We look for a crystal among 12 films with (100) faces whose minimum direct gap is 2.87 eV, within 0.10 eV. The minimum direct gap is calculated with PBE, using VASP, for one candidate after the other.

From earlier calculations, the candidates have the following values of mean nearest-neighbour distance.

```
candidate       crystal structure                   film  mean nearest-neighbour distance (Å)
SiO2(100)                  rutile                 16.9 Å                               1.7598
CsCSN(100)                      –  8 Å, S at the surface                               1.8057
Nb2O5(100)                   C2/m                  6.5 Å                               1.8702
Ga3Sb2P(100)                I-4m2                  8.5 Å                               2.5272
AlGa4P5(100)                 Imm2                  3.9 Å                               2.3034
AgInTe2(100)              P-42_1m                 14.7 Å                               2.7339
Pb5Se2S3(100)                Imm2                  6.4 Å                               2.6985
Ga2SbAsP2(100)               Imm2                  3.9 Å                               2.3896
GaAlN2(100)                Pca2_1                  8.2 Å                               1.8485
Zn4CdSe4S(100)               Imm2                  4.1 Å                               2.3784
KMgAs(100)                 P4/nmm                 11.4 Å                               2.9162
Cd3Se2S(100)                 Imm2                  6.5 Å                               2.5631
```

Earlier results for films with (100) faces show that those with a larger mean nearest-neighbour distance mostly have a smaller minimum direct gap. We use this to guide the choice of the next candidate.

First, we calculate Ga3Sb2P(100). The result is 0.34 eV.

Since the result is below the target, we look for a smaller mean nearest-neighbour distance. CsCSN(100), at 1.8057 Å, gives 4.07 eV.

The value lies above the target. We therefore choose a crystal with a larger mean nearest-neighbour distance, namely AlGa4P5(100) (2.3034 Å), which gives 2.00 eV.

That is too low. Moving to a smaller mean nearest-neighbour distance, we take Nb2O5(100), whose mean nearest-neighbour distance is 1.8702 Å. Its result is 2.82 eV.

Since this is close enough to 2.87 eV, we have found the crystal and stop here after four runs.